### Finding a crystal with the wanted minimum direct gap among films with (100) faces

We search 8 films with (100) faces for one with a minimum direct gap of 2.8 eV, within 0.1 eV, and calculate each candidate in turn with PBEsol in VASP 6.6.1.

Previous calculations supply the mean nearest-neighbour distance for all candidates. We list them here.

| candidate | crystal structure | film | mean nearest-neighbour distance (Å) |
|---|---|---|---|
| Ga3SbAs2(100) | Imm2 | 8.2 Å | 2.4730 |
| Ta2O5(100) | Pmmn | 7.7 Å | 1.8976 |
| Te8S(100) | C2 | 3.7 Å | 2.6745 |
| Pb3TeSeS(100) | I4mm | 4.4 Å | 2.8534 |
| Pb5TeSe4(100) | C2/m | 18.9 Å | 2.9449 |
| GaIn2As3(100) | Imm2 | 4.2 Å | 2.4736 |
| Zr3Ti2O10(100) | – | 9 Å, Ti at the surface | 1.9695 |
| CsCNO(100) | Pnma | 11.7 Å | 1.6704 |

Earlier results for films with (100) faces show that those with a larger mean nearest-neighbour distance mostly have a smaller minimum direct gap. We use this to guide the choice.

We begin with GaIn2As3(100) and obtain a minimum direct gap of 1.6 eV.

Since the value is too low, we try Zr3Ti2O10(100), which has a smaller mean nearest-neighbour distance (1.9695 Å). It gives 1.7 eV.

We need a higher result, so we take CsCNO(100), with a smaller mean nearest-neighbour distance of 1.6704 Å. The calculation gives 4.4 eV.

Fitting a straight line to the last two results gives about 1.8476 Å for the mean nearest-neighbour distance. The closest candidate left is Ta2O5(100) (1.8976 Å), which yields 3.1 eV.

The search ends here without a match. The results so far and the search rule place the wanted crystal at a mean nearest-neighbour distance between 1.8976 Å and 1.9695 Å, but none of the untried candidates falls in that range. The closest result is that of Ta2O5(100), at 3.1 eV.